Task: among 10 crystals that contain niobium, find one with an effective electron mass of 0.8 mₑ ± 0.1 mₑ. Each candidate is calculated separately with PBE in VASP 6.6.1.

The candidates and their band gaps, as obtained in earlier calculations:

| candidate | band gap (eV) |
|---|---|
| NbGaC2 (R3m) | 0.40 |
| Sr2NbBiO6 (I4/m) | 2.23 |
| Nb2VSbO10 (Pm) | 0.77 |
| Nb2Pd3S8 (Pbam) | 0.68 |
| TaNbS5 (Cm) | 0.60 |
| SrCaZr2Nb4O16 (C2) | 3.17 |
| K4NbVAg2S8 (F222) | 1.41 |
| Y2TaNbO8 (Immm) | 2.31 |
| YTaNbAlO8 (P2) | 3.37 |
| Y2TaNbO8 (P2) | 3.56 |

Guide for the choice: in earlier results for crystals that contain niobium, the effective electron mass was mostly larger where the band gap was larger. YTaNbAlO8 comes first and gives 3.9 mₑ. Above the target. Next is Nb2VSbO10, whose band gap is smaller at 0.77 eV, with a result of 2.3 mₑ. The result is above the target. We move to a smaller band gap and take NbGaC2 (0.40 eV), which gives 0.3 mₑ. The linear estimate is a band gap of about 0.49 eV. Of the remaining candidates, TaNbS5 comes closest with 0.60 eV, and it gives 0.6 mₑ. From the last two results, a linear estimate puts the target near a band gap of 0.73 eV. The next candidate is therefore Nb2Pd3S8, with 0.68 eV. It gives 0.8 mₑ. This is the crystal that was looked for. Total: five runs.